## A crystal with a chosen formation energy among crystals of three elements

To identify which of 10 crystals of three elements has a formation energy of -2.13 eV/atom within 0.08 eV/atom, we calculate the candidates one at a time with PBEsol in SIESTA 5.4.2.

The table below lists the volume per atom of each candidate from earlier calculations.

```json
[
  {"candidate": "In4Sb3P (P-43m)", "volume per atom (Å³)": 32.48},
  {"candidate": "TiTa2Si2 (P4/mbm)", "volume per atom (Å³)": 15.20},
  {"candidate": "In4Au3Sn2 (P-3m1)", "volume per atom (Å³)": 24.30},
  {"candidate": "TaNb3Sb4 (Pmm2)", "volume per atom (Å³)": 21.01},
  {"candidate": "AuRhSn2 (P-3m1)", "volume per atom (Å³)": 20.65},
  {"candidate": "CsW2P2 (I4/mmm)", "volume per atom (Å³)": 22.31},
  {"candidate": "ZrMnO3 (R3c)", "volume per atom (Å³)": 12.00},
  {"candidate": "NaZnP (P4/nmm)", "volume per atom (Å³)": 18.18},
  {"candidate": "Li2MgPb (Heusler)", "volume per atom (Å³)": 19.41},
  {"candidate": "Ti3TaSi4 (Pmmm)", "volume per atom (Å³)": 14.56}
]
```

Earlier results for crystals of three elements show that those with a larger volume per atom mostly have a higher formation energy, and this trend guides the choice among the candidates.

For Li2MgPb, the first candidate, we obtain a formation energy of -0.30 eV/atom. This is too high, so we turn to a crystal with a smaller volume per atom: ZrMnO3, with 12.00 Å³, gives -2.66 eV/atom. A linear estimate from the last two points suggests a volume per atom near 13.66 Å³. The closest remaining candidate is Ti3TaSi4, at 14.56 Å³, giving -0.56 eV/atom. Search terminated without result. From the results so far and the search rule, the sought crystal should have a volume per atom between 12.00 Å³ and 14.56 Å³. None of the untried candidates falls in this interval. Closest value obtained: -2.66 eV/atom, for ZrMnO3.